### Finding the biaxial strain in the (100) plane that gives SrTaNb2O6 (Amm2) a chosen density

For SrTaNb2O6 (Amm2), we search for the biaxial strain in the (100) plane that brings the density to 7.406 g/cm³, accepting any result within 0.020 g/cm³. All runs use PET-MAD-S 1.6 in UPET 0.3.1. Runs are available at -3, -2, -1 and 0 % and at no other settings.

Starting at 0 %, we get a result of 7.191 g/cm³. The value obtained so far is too low. Since stretching a crystal usually lowers its density, the next run uses −2 %, which gives 7.402 g/cm³. This is within the tolerance, so the search is complete.